# Finding the biaxial strain in the (100) plane that gives BaSn2PbO6 (Pmm2) the wanted minimum direct gap

So here's the problem: for BaSn2PbO6 (Pmm2), what biaxial strain in the (100) plane gives a minimum direct gap of 0.88 eV, to within 0.02 eV? We'll work it out with PBEsol calculations in CP2K. Before these calculations, the crystal structures had already been relaxed with PBE. The set of possible runs is limited to -1, 0, +1 and +2 %.

Starting at 0 %, the result is 1.18 eV. We're above the target, and from one run we can't see which way to go. The next run, at +2 %, gives 0.88 eV. That meets the target of 0.88 eV within the tolerance. The search took two runs in total.